Calculations with PBEsol in VASP were used to determine at which pressure the lattice parameter b of Lu4PdGe8 (Pmm2) comes to 3.93 Å, within 0.01 Å. Runs are available at 0, 2.5, 5 and 10 GPa and at no other settings, which means the setting in question can only be one of these.

The initial run is made at 0 GPa and gives 3.96 Å.

It is known that pressure usually shortens the lattice parameters. With the current value too high, this pointed the search toward 2.5 GPa, and the run there gave 3.93 Å. The result is within the tolerance of the target, which concludes the search.